I tried to identify which of 10 crystals that contain chlorine has a volume per atom matching 26.63 Å³ within 0.50 Å³. For this I ran PBE calculations in GPAW 26.7.0, one candidate at a time.

I started from the known mean atomic mass of the candidates, listed below.

| candidate | structure | mean atomic mass (u) |
|---|---|---|
| BaSrCl2F2 | R-3m | 56 |
| CsSnICl2 | P4/mmm | 90 |
| CsPbCl3 | Amm2 | 89 |
| BaCNClO | P2_1/m | 43 |
| CsRbSnBr4Cl2 | I-4m2 | 81 |
| K2WBr3Cl3 | Fmm2 | 68 |
| K4I3Cl | Pm-3m | 72 |
| Sr2CuI2Cl4 | I4/mmm | 70 |
| RbCdCl3 | cubic perovskite | 61 |
| Cs2PbCl6 | Fm-3m | 76 |

Since earlier results for crystals that contain chlorine show that a higher mean atomic mass mostly means a larger volume per atom, I used the mean atomic mass to decide where to look next.

For RbCdCl3, the first candidate, I got a volume per atom of 29.26 Å³.

This was too high, so I chose a crystal with a lower mean atomic mass next: BaSrCl2F2, whose mean atomic mass is 56 u. It gave 26.60 Å³.

This crystal is the one I was looking for, so the search ended there.